## Reaching a chosen mean nearest-neighbour distance in Fe6PdPt (P4/mmm) by adjusting shear strain between [100] and [001]

Calculations with PBEsol in VASP are used to determine the shear strain between [100] and [001] at which the mean nearest-neighbour distance of Fe6PdPt (P4/mmm) comes to 2.5489 Å, within a tolerance of 0.0020 Å. A run is possible at each of 0, +1.2, +2.4 and +3.6 %, and these are the only settings we can use.

A first calculation at 0 % returns 2.5950 Å. The first run already used a setting at one end of the available range, and its value came out too high. Only settings on one side of it are therefore left to try, so the search moves on to +2.4 %, which gives 2.5652 Å.

From the last two points, a straight line hits the target at about +3.7 %. Running at +3.6 %, as close as the settings allow, yields 2.5495 Å. With this result inside the tolerance, the search stops, having taken three runs in total.